## Selection of a crystal by band gap from crystals of three elements

The aim is to find, among 12 crystals of three elements, one with a band gap of 5.896 eV, within 0.200 eV. Candidates are calculated one after the other with HSE06 in VASP 6.6.1.

From earlier calculations, the mean nearest-neighbour distance is known for each candidate. The values are:

```
candidate  structure  mean nearest-neighbour distance (Å)
Sc3GaN4         Cmmm                               2.1931
TiSiO4           I-4                               1.6460
AgGaS2          P3m1                               2.4451
MgHgSe2        I-42d                               2.5995
Al2Ga3As5       Imm2                               2.4567
Nb6AlIn         Pm-3                               2.5860
TaCo2Ru       P4/mmm                               2.5976
InAuS2          R-3m                               2.3712
GaBN2          P-4m2                               1.7022
YCuO2           R-3m                               1.9385
ScCuSe2        I-42d                               2.4967
MgZn2Te3        P3m1                               2.6797
```

For crystals of three elements, earlier results link a larger mean nearest-neighbour distance to a smaller band gap in most cases. Candidates are chosen with this in mind.

The calculation for GaBN2 comes first and yields 4.412 eV. The result falls short of the target. Next comes TiSiO4, whose mean nearest-neighbour distance is smaller at 1.6460 Å. Result: 5.934 eV. The crystal meets the criterion, so no further candidate is needed. Total: two runs.